Single layers that contain sulfur: picking a crystal by its electron affinity

Which of 15 single layers that contain sulfur has an electron affinity of 5.29 eV, within 0.06 eV? You calculate the electron affinity for one candidate at a time with PBE in VASP. You start from structures that were already relaxed with PBEsol. Earlier calculations give the band gap for every candidate. We collect these values in the following table.

```json
[
  {"candidate": "CdSnAs2S6", "band gap (eV)": 1.121},
  {"candidate": "Zr8TeSe3S12", "band gap (eV)": 0.495},
  {"candidate": "CdSnP2S6", "band gap (eV)": 1.860},
  {"candidate": "Sn3Se4S2", "band gap (eV)": 1.034},
  {"candidate": "Hf4Se3S5", "band gap (eV)": 0.690},
  {"candidate": "Zr3SeS5", "band gap (eV)": 0.950},
  {"candidate": "GaS", "band gap (eV)": 2.584},
  {"candidate": "PtSnS4", "band gap (eV)": 1.260},
  {"candidate": "Hf2Se3S", "band gap (eV)": 0.546},
  {"candidate": "Bi2Sb2Te2SeS3", "band gap (eV)": 1.092},
  {"candidate": "Sn3Se2S4", "band gap (eV)": 1.027},
  {"candidate": "CdSnSb2S6", "band gap (eV)": 0.843},
  {"candidate": "BiSbTeS2", "band gap (eV)": 1.194},
  {"candidate": "ZrTiSnS6", "band gap (eV)": 0.783},
  {"candidate": "ZrPtSn2S8", "band gap (eV)": 1.133}
]
```

For single layers that contain sulfur, previous calculations show that band gap and electron affinity mostly move in opposite directions. A larger band gap thus points to a smaller electron affinity, and we choose accordingly.

The search begins with PtSnS4. The calculation yields an electron affinity of 4.79 eV.

The result lies below the target. You move to a smaller band gap and pick ZrTiSnS6 (0.783 eV), which yields 5.55 eV.

A linear estimate from the last two results points to a band gap near 0.946 eV. The closest remaining candidate is Zr3SeS5 (0.950 eV), which yields 5.24 eV.

The value is close enough to 5.29 eV, so this crystal is the answer.